# Dependence of the mean nearest-neighbour distance of NbWSe3S (single layer) on biaxial strain in its plane

At which biaxial strain in its plane does the mean nearest-neighbour distance of NbWSe3S (single layer) equal 2.474 Å, within 0.001 Å? The question is answered by GFN1-xTB calculations in tblite 0.8.0. The admissible settings for a run are limited to 0, +0.8, +1.6 and +3.2 %.

A first calculation at +0.8 % gives a value of 2.476 Å.

At this stage the result was too high. It is known that stretching a crystal usually moves its atoms apart. Accordingly, the search moved to 0 %, where the calculated value was 2.471 Å.

No available setting met the tolerance. The target of 2.474 Å lies between the results for the neighbouring settings 0 % and +0.8 %, but neither falls within the tolerance. The closer of the two is +0.8 %, with 2.476 Å. Linear interpolation between the two results places the target at about +0.48 %.